**Finding the shear strain between [11-20] and [0001] that gives SiC (P3m1) a chosen band gap**

This section determines the shear strain between [11-20] and [0001] that brings the band gap of SiC (P3m1) to 2.67 eV within 0.01 eV. The calculations use mBJ in VASP. Before these calculations, we relax the crystal structures with HSE06. The calculations cover only the settings 0, +0.75, +1.5 and +2.25 %.

We start the search at 0 %, which gives 2.71 eV. An extreme setting starts the search, and its result exceeds the target. This leaves candidates on one side only. Among them, +1.5 % comes next and gives 2.62 eV.

A straight line through the two latest runs meets the target near +0.67 %. The closest setting on offer is +0.75 %. It returns 2.67 eV. Here the result reaches the target of 2.67 eV within the tolerance, and the search ends.